# Screening films that contain zirconium for a target electron affinity

The question was which of 14 films that contain zirconium had an electron affinity of 1.41 eV, within 0.10 eV. The electron affinity was calculated for one candidate at a time with r2SCAN in VASP 6.6.1. The crystal structures had been relaxed with PBEsol before these calculations were made.

The table below lists the band gap of the candidates, as obtained in earlier calculations.

```
candidate	crystal structure	film	band gap (eV)
ZrSiN2F2(010)	–	7 Å, F at the surface	3.15
ZrHfSO3(010)	–	10 Å, S at the surface	2.70
ZrGeTe4(110)	Cmc2_1	11.5 Å	0.66
Zr3Si3Br2N6F4(010)	–	7 Å, Br at the surface	3.18
Zr4HfO10(101)	I4/m	8.5 Å	4.43
Zr3Sn3Te2S10(110)	–	8 Å, Te at the surface	0.50
SrZrO3(100)	Pnma	5.8 Å	3.88
Zr3Hf2O10(001)	–	8 Å, Hf at the surface	3.74
Zr3W2O10(110)	–	7 Å, W at the surface	0.79
ZrPtGe(110)	half-Heusler	10.8 Å	0.23
Zr3Se2O4(100)	–	8 Å, Se at the surface	0.96
ZrTiS4(010)	P2_1/m	7.3 Å	1.16
ZrSiSeO3(110)	–	9 Å, Se at the surface	1.58
ZrGeSeO3(001)	–	10 Å, Se at the surface	0.62
```

In selecting candidates, I relied on the trend found earlier for films that contain zirconium: those with a larger band gap mostly showed a smaller electron affinity.

First, Zr3W2O10(110) was calculated, with a result of 4.45 eV. This was too high, so a crystal with a larger band gap was tried next: SrZrO3(100), with a band gap of 3.88 eV. It gave 1.41 eV. With this result the crystal being looked for had been found, after two runs.